The task was to determine the biaxial strain in the (001) plane that brings the mean nearest-neighbour distance of Zr2TaNbN4 (Pmm2) to 2.2078 Å within 0.0010 Å. I used PBEsol in Quantum ESPRESSO for this. The calculations can only be carried out at -1, 0, +1 and +2 %, so the answer is limited to these settings.

The first run, at +2 %, gave 2.2202 Å. It is known that stretching a crystal usually moves its atoms apart. As the value was too high, the next run used 0 %, and the result was 2.2084 Å. As this is within the tolerance, no further runs were needed. The search took two runs in total.